Reaching a set maximum zone-centre phonon frequency without LO shift in ZrHfN2 (P4/mmm) by adjusting the pressure

Which pressure brings the maximum zone-centre phonon frequency without LO shift of ZrHfN2 (P4/mmm) to 523 cm⁻¹, give or take 2 cm⁻¹? The answer comes from PBE calculations in CP2K. Results are available for 0, 3, 6 and 9 GPa, and nowhere in between.

At 0 GPa, the starting run gives 512 cm⁻¹. With the first run at an extreme setting and a result below the target, there is no room to go further out. The search continues with 6 GPa and obtains 533 cm⁻¹. By a linear estimate from the last two runs, the target lies at about 3.1 GPa. Running at 3 GPa, the nearest available setting, gives 522 cm⁻¹. With the target of 523 cm⁻¹ met within the tolerance, the search ends.